## The biaxial strain in the (001) plane at which NbP (I4_1md) reaches a chosen mean nearest-neighbour distance

At which biaxial strain in the (001) plane does NbP (I4_1md) have a mean nearest-neighbour distance of 2.5055 Å, within 0.0020 Å? To find out, we run MACE-MPA-0 calculations in MACE 0.3.16 at several settings. Here the available settings are -2, -1, 0, +1 and +2 %, and results exist for no others.

Starting at 0 %, the result is 2.5189 Å. We know that stretching a crystal usually moves its atoms apart. With the value so far too high, this tells us to continue with -1 %, and that run yields 2.5046 Å. With this result inside the tolerance, the search is finished. Interpolating between the runs, we estimate that a value of exactly 2.5055 Å would lie at about -0.94 %.